To see at which strain along [100] under uniaxial stress Zr2TiSnTe8 (P2/m) attains a density of 6.550 g/cm³, within 0.006 g/cm³, we run a sequence of calculations with LDA in CP2K 2026.2. The calculations are limited to a fixed set of settings, namely 0, +1, +2 and +3 %, and no values in between are available.

Starting at +1 %, we find 6.511 g/cm³.

The value so far is too low. Since stretching a crystal usually lowers its density, the next setting should lie on the side this indicates, and so we take 0 %, which gives 6.551 g/cm³.

This result is within the tolerance, so the search is finished.